The mean nearest-neighbour distance of GaN (zinc blende) as a function of share of Ga replaced by Al

The aim here is to find the share of Ga replaced by Al that gives GaN (zinc blende) a mean nearest-neighbour distance of 1.8932 Å, within 0.0030 Å. I ran the calculations with PBEsol in Quantum ESPRESSO. The settings are limited to 0, 37.5, 50, 75 and 100 %, so any run has to use one of them.

I began with a run at 50 % and got 1.9085 Å.

The value is too high, and one run alone does not show the direction. A second run at 100 % gave 1.8950 Å.

Since this lies within the tolerance, no further runs were needed. The search took two runs in total.